# Which of the crystals that contain magnesium has the wanted minimum direct gap: work so far

The question is which of 9 crystals that contain magnesium has a minimum direct gap of 0.72 eV, within 0.10 eV. We calculate the minimum direct gap with r2SCAN in VASP, one candidate at a time. Before these calculations, the structures had already been relaxed with PBEsol. For each candidate we already know the mean atomic mass, as shown below.

| candidate | structure | mean atomic mass (u) |
|---|---|---|
| Mg2ZrHfO6 | P4/mmm | 41.4 |
| MgZn4O5 | P6_3mc | 36.6 |
| MgCd3Te2S2 | R3m | 85.1 |
| MgF2 | Pa-3 | 20.8 |
| Mg3Ti2O7 | Cmc2_1 | 23.4 |
| Mg4Ta2Se9 | P-3c1 | 78.0 |
| Sr2MgB2S6 | C2/m | 37.6 |
| MgGa4CdO8 | F-43m | 38.8 |
| Mg2HfSnO6 | P4/mmm | 44.2 |

Among crystals that contain magnesium, a higher mean atomic mass has mostly gone together with a smaller minimum direct gap in earlier results. That trend helps decide which candidate to try next. A first run for Mg2ZrHfO6 yields 1.80 eV. The result is above the target, which points to a crystal with a higher mean atomic mass. Next is Mg4Ta2Se9 (78.0 u), giving 0.78 eV. This is within the tolerance, so this crystal is the one sought.